The aim of this part of the work was to locate the biaxial strain in the (11-20) plane for which the in-plane stress of HfC (R3m) equals -1.195 GPa within a tolerance of 0.030 GPa. The calculations were carried out with PBEsol in the unnamed plane-wave code. Since runs are possible only at -2.4, -1.2, +1.2 and +2.4 %, the answer is restricted to these values.

The first calculation, at -2.4 %, gives -1.250 GPa. It is known that more stretching needs more tensile stress. As the current result was too low, this pointed to +1.2 % as the next setting, and the run there gave 2.029 GPa. Because the values at -2.4 % and +1.2 % lie on either side of the target, the following run was placed at -1.2 %, in between, and gives -1.181 GPa. This is close enough to the target of -1.195 GPa to fall within the tolerance, which ended the search. If one interpolates between the runs, the target of exactly -1.195 GPa is reached near -1.44 %.